The question was which of these 11 crystals that contain antimony has an effective electron mass of 0.548 mₑ, give or take 0.020 mₑ. I ran the candidates one by one with mBJ in VASP 6.6.1. Before these runs, the structures were relaxed with a different method, PBE. Earlier calculations give the band gap for each candidate:

| candidate | structure | band gap (eV) |
|---|---|---|
| Al5Sb2As2P | Cm | 1.5 |
| Al4SbAs3 | Amm2 | 1.4 |
| Sr4Sb2O | I4/mmm | 1.5 |
| PbBiSbO6 | P312 | 1.6 |
| GaSb | zinc blende | 0.5 |
| SbF3 | Fm-3m | 4.5 |
| TaSbO5 | I4mm | 3.1 |
| Ga4SbAs2P | Pm | 0.5 |
| Ge2BiSbSe5 | Cm | 0.5 |
| PbSbAsO6 | P312 | 3.2 |
| AlInSbP | Cm | 1.1 |

Earlier results for crystals that contain antimony show that those with a larger band gap mostly have a larger effective electron mass. I used that to pick the next candidate.

1. Al5Sb2As2P came first, with a result of 0.413 mₑ.
2. Too low. Next was PbBiSbO6, with a larger band gap of 1.6 eV. The result was 0.561 mₑ.

This one fits, so I stopped here.